The aim is an electron affinity of 3.971 eV for SiO2 (rutile), within 0.010 eV, and the thickness of a film with (100) faces needed for it is determined by calculation (PBE, GPAW with local orbitals). For this question, results can be obtained at 4.2, 8.5, 12.7 and 16.9 Å only.

A first run was made at 4.2 Å, giving 4.071 eV. Since the first run, at an extreme setting, gave a value that was too high, the settings on one side only are left. The next run is made with 12.7 Å, giving 3.899 eV. The target lies between the results at 4.2 Å and 12.7 Å, so 8.5 Å was tried next. It gave 3.968 eV. As the target is reached within the tolerance, the search is stopped. Three runs were made in all.